Which of 11 crystals of space group P6/mmm reaches a mean nearest-neighbour distance of 2.786 Å, to within 0.030 Å? Candidates are calculated in turn with r2SCAN in VASP. Each candidate comes with a known mean atomic mass, listed here.

```
candidate  mean atomic mass (u)
In                        114.8
LaGa2                      92.8
FeSn                       87.3
LaRu2                     113.7
ScNbB4                     30.2
MgCo6Ge6                   62.6
SrAu2                     160.5
ZrPt6Si6                  110.0
ZnSb                       93.6
Cd2Bi                     144.6
CaHg2                     147.1
```

The choice is guided by earlier results for crystals of space group P6/mmm: in these, a higher mean atomic mass mostly comes with a larger mean nearest-neighbour distance. The search opens with FeSn, at 2.678 Å. Since the result falls short of the target, the next choice is ZnSb, whose mean atomic mass of 93.6 u is higher. It yields 2.779 Å. With this result the crystal sought is found, and no further candidates are examined.